Here we search for the share of Br replaced by I that brings the mean nearest-neighbour distance of CsTlBr3 (cubic perovskite) to 3.2805 Å within 0.0100 Å, using PBE in VASP. Our choice is restricted to 0, 33.3, 66.7 and 100 %, because these are the only settings at which a run can be done.

At 0 %, the starting point, the result is 3.1806 Å. With the first run at one end of the range giving too low a value, the search can only continue toward the other end. The next step is 33.3 %, which yields 3.2409 Å. A linear estimate from the last two runs puts the target near 55 %. We run at 66.7 %, the closest available setting, and get 3.3045 Å. No available setting meets the target. The neighbouring settings 33.3 % and 66.7 % bracket 3.2805 Å, yet neither result is within the tolerance. We keep 66.7 % as the closest, with 3.3045 Å, and note that a straight line between the two results crosses 3.2805 Å at about 54 %.

For reference, all of these runs are collected here in the order they were carried out.

```
share replaced (%)  mean nearest-neighbour distance (Å)
0                                                3.1806
33.3                                             3.2409
66.7                                             3.3045
```